I need the thickness of a film with (10-10) faces at which CdTe (wurtzite) has an ionisation energy of 6.190 eV, with a tolerance of 0.005 eV. To find it I ran PBE0@PBE calculations in GPAW at several settings. All structures used here had already been relaxed with r2SCAN. My runs are limited to 4, 7.9, 11.9 and 15.9 Å.

My first setting was 11.9 Å, which gives 6.107 eV. That is too low, and one run does not tell me which direction to go, so I tried 7.9 Å next. It gives 6.139 eV. The direction was right, but the step was too short. The next run is at 4 Å, with 6.191 eV. That is within tolerance, so I stopped there.

Below is a summary of each run mentioned so far, kept in the order they were made.

| thickness (Å) | ionisation energy (eV) |
|---|---|
| 11.9 | 6.107 |
| 7.9 | 6.139 |
| 4 | 6.191 |